Tuning the mean nearest-neighbour distance of WTeS (R3m) by pressure

This search concerns WTeS (R3m): which pressure gives a mean nearest-neighbour distance of 2.5152 Å, within 0.0004 Å? Each run is a PET-MAD-S 1.6+D3(BJ) calculation in UPET 0.3.1. The settings available for the runs are 0, 0.5, 1 and 2 GPa, and no others.

We start at 0 GPa and get 2.5195 Å. So far the result is too high. We know that pressure usually brings the atoms closer together, so the next run uses 0.5 GPa. It gives 2.5173 Å. From the last two runs, a linear estimate points to 0.98 GPa. Rounding to the nearest available setting, we run at 1 GPa and obtain 2.5152 Å. The result matches the target within the tolerance, so we stop here.